Using r2SCAN in VASP, we calculate the effective electron mass of 11 crystals that contain indium one by one until a value of 0.446 mₑ, within 0.010 mₑ, is found.

The following table gives the minimum direct gap for each candidate. All values come from earlier calculations.

```
candidate   structure  minimum direct gap (eV)
Ga6InN7           R3m                    1.058
ScIn5N6            R3                    0.916
YIn5N6          P-3m1                    0.863
Al2Ga2InP5        R3m                    1.618
AlGaIn2As4      P-42m                    0.737
GaInS2           I222                    0.350
Sr2In2O5         Ima2                    1.450
GaInCdSe4         I-4                    1.648
In4Te5S            Cm                    0.970
ScInO3            R-3                    4.058
Li2GaInO4        C2/m                    3.812
```

We know from earlier results that, within crystals that contain indium, a larger minimum direct gap usually comes with a larger effective electron mass, and we let this guide the choice.

Our first calculation is for AlGaIn2As4, and the result is 0.055 mₑ.

This is too low, so the next candidate should have a larger minimum direct gap. We take ScInO3, with a minimum direct gap of 4.058 eV, and obtain 0.449 mₑ.

This value lies within the tolerance of the target, so this crystal is the one we were looking for.